### Selecting a crystal by bulk modulus from crystals that contain lead

The task is to find, among 13 crystals that contain lead, one with a bulk modulus of 95.4 GPa within 5.0 GPa. Candidates are calculated one by one with PET-OMat-S in UPET 0.3.1.

Earlier calculations give the volume per atom of each candidate:

| candidate | structure | volume per atom (Å³) |
|---|---|---|
| ThNiPb | P-62m | 22.821 |
| CaAl2SiPb | P3m1 | 24.699 |
| KPb2Br5 | I4/mcm | 33.892 |
| Pb7TeSe6 | C2/m | 30.760 |
| Ge3Sn2Pb2C | R3m | 28.214 |
| V3Mn3Pb2 | P-6m2 | 15.110 |
| TaRuPb2O6 | Fm-3m | 13.099 |
| VGaPb2O6 | P4/mmm | 12.188 |
| PbSnS2 | R-3m | 26.002 |
| SnPb2Se2S | Immm | 28.393 |
| Mg3Sn2PbSe3S3 | Cm | 23.370 |
| Cd5PbS6 | C2/m | 21.890 |
| MgPb2Te2Se | I4/mmm | 31.784 |

Earlier results for crystals that contain lead show that those with a larger volume per atom mostly have a lower bulk modulus. This guides the choice among the candidates.

First comes VGaPb2O6. Its bulk modulus is 152.5 GPa. The value is too high. With a larger volume per atom of 21.890 Å³, Cd5PbS6 is next and gives 61.2 GPa. This is too low, so the next candidate has a smaller volume per atom: V3Mn3Pb2, at 15.110 Å³. It gives 93.7 GPa. Its result meets the target of 95.4 GPa within the tolerance, and the search among the crystals ends.